Using strain along [11-20] under uniaxial stress to steer InGaZnO4 (R3m) toward a chosen minimum direct gap

We look for the strain along [11-20] under uniaxial stress that brings the minimum direct gap of InGaZnO4 (R3m) to 8.461 eV, within 0.005 eV, calculating each setting with LC-ωPBE in the unnamed plane-wave code. We can only run the calculations at -4.5, -3, -1.5 and 0 %.

First setting: 0 %. Result: 8.471 eV. The value from the first run, made at the extreme setting, is too high. With only one direction left, we take -3 % next. The result is 8.421 eV. The target lies between the results at -3 % and 0 %, so we run at -1.5 %, which lies between them. It gives 8.448 eV. We end the search without a match. The neighbouring settings -1.5 % and 0 % bracket the target of 8.461 eV, yet both miss the tolerance. 0 % comes closest, giving 8.471 eV, and a linear estimate puts the target at about -0.7 %.

The runs described above are summarized below in the order they were performed.

| strain (%) | minimum direct gap (eV) |
|---|---|
| 0 | 8.471 |
| -3 | 8.421 |
| -1.5 | 8.448 |